# Selecting from lanthanum-doped crystals by change in volume per atom

This entry identifies which of 11 lanthanum-doped crystals has a change in volume per atom of 1.6 %, within 0.2 %. It calculates the change in volume per atom for one candidate at a time with PBEsol in Quantum ESPRESSO 7.5.

Each candidate already has a calculated distance to the site's neighbours from earlier work, listed here:

| candidate | crystal structure | defect | mean distance to neighbours (Å) |
|---|---|---|---|
| BaH2 | Pnma | La-doped, cell of 24 atoms | 2.48 |
| YTaO4 | P2_1 | La-doped, cell of 24 atoms | 2.42 |
| Ba2CuHgO4 | P4/mmm | La-doped, cell of 32 atoms | 2.58 |
| YNbO4 | P2_1 | La-doped, cell of 24 atoms | 2.41 |
| ZrHfO4 | Cmmm | La-doped, cell of 24 atoms | 2.33 |
| BaCu2S2 | I4/mmm | La-doped, cell of 25 atoms | 3.12 |
| SrCd2As2 | P-3m1 | La-doped, +1.2% biaxial strain in the (0001) plane, cell of 30 atoms | 3.10 |
| Ba2H3NO6 | P-62m | La-doped, cell of 24 atoms | 2.71 |
| Sr2ZrHfO6 | I4/m | La-doped, cell of 30 atoms | 2.68 |
| Sr2ZrTiO6 | I4/m | La-doped, cell of 30 atoms | 2.80 |
| CdO | wurtzite | La-doped, cell of 36 atoms | 2.30 |

Among lanthanum-doped crystals, a larger distance to the site's neighbours mostly goes with a smaller change in volume per atom, according to earlier results. The search uses this to choose candidates.

The first candidate is La-doped ZrHfO4. Its change in volume per atom is 4.4 %.

The value is too high, so La-doped Ba2CuHgO4, with a larger distance to the site's neighbours of 2.58 Å, comes next and gives −1.1 %.

A straight line through the last two results reaches the target at a distance to the site's neighbours near 2.46 Å. Nearest among those left is La-doped BaH2 (2.48 Å), with a result of −4.0 %.

Against the rule of thumb, La-doped BaH2 lands further from the target. The distance to the site's neighbours is not all that counts. Since the value lies below the target, the search picks La-doped YNbO4, whose distance to the site's neighbours of 2.41 Å is smaller. It gives 1.6 %.

This matches the target of 1.6 %, and the search ends after four runs.